This section seeks the biaxial strain in the (100) plane at which Si5Ge3 (Amm2) attains a density of 3.510 g/cm³, to within 0.008 g/cm³, using SevenNet-0 as implemented in SevenNet. Calculations are available only at -2, -1, 0, +1 and +2 %, so the answer can be given only in terms of these settings.

A first calculation at 0 % gives a value of 3.462 g/cm³. It is established that stretching a crystal usually lowers its density. As the value found up to this point is too low, the search continued at -2 %, where the calculation gave 3.547 g/cm³. The last two runs, joined by a straight line, suggest that the target lies at about -1.1 %. The next run therefore uses -1 %, the nearest setting available, and gives 3.505 g/cm³. This falls within the tolerance around the target of 3.510 g/cm³, so the search closes after three runs.